Searching crystals that contain indium for a given effective hole mass

The question is which of 12 crystals that contain indium has an effective hole mass of 2.240 mₑ, within 0.080 mₑ. I calculated the effective hole mass with r2SCAN in VASP 6.6.1, one candidate at a time. Here is the minimum direct gap for each candidate, taken from earlier calculations:

\begin{tabular}{lrr}
\hline
candidate & structure & minimum direct gap (eV) \\
\hline
Al4InSb5 & Cm & 1.52 \\
Al2GaInSb4 & R3m & 0.36 \\
ScGa2InO6 & P-3m1 & 2.92 \\
AlGaInN3 & P6\_3mc & 1.32 \\
Sc2AlInN4 & P3m1 & 2.11 \\
Ba2YInSe5 & Cmc2\_1 & 1.62 \\
Ga5In2As7 & Cm & 0.51 \\
ScIn5N6 & R3 & 0.92 \\
AlInAs2 & R3m & 1.06 \\
GaIn4P5 & R3m & 0.86 \\
YIn4N5 & I4/m & 1.23 \\
Hf2InAgO6 & I-42m & 1.68 \\
\hline
\end{tabular}

For crystals that contain indium, earlier results suggest that those with a larger minimum direct gap mostly have a larger effective hole mass too. That helps narrow down which candidate to try.

The first calculation is for AlInAs2. It gives 0.166 mₑ. Too low. Moving to a larger minimum direct gap, the next candidate is Sc2AlInN4 (2.11 eV), which gives 0.632 mₑ. That's below the target. Next is ScGa2InO6, whose minimum direct gap is larger at 2.92 eV, and it gives 2.313 mₑ. This one meets the target of 2.240 mₑ, so the search ends here after three runs.